We want the strain along [001] under uniaxial stress that brings the mean nearest-neighbour distance of SiGe (zinc blende) to 2.4057 Å, give or take 0.0006 Å. Calculations with PET-OMAD-S, run in UPET 0.3.1, are used to find it. Runs can only be done at 0, +1.2, +2.4 and +3.6 %. Nothing in between is available.

A first calculation at 0 % comes out at 2.3970 Å.

Because stretching a crystal usually moves its atoms apart, and the current value is too low, +2.4 % is the setting to try next. It gives 2.4053 Å.

Inside the tolerance, so no further runs are needed. Two runs in all.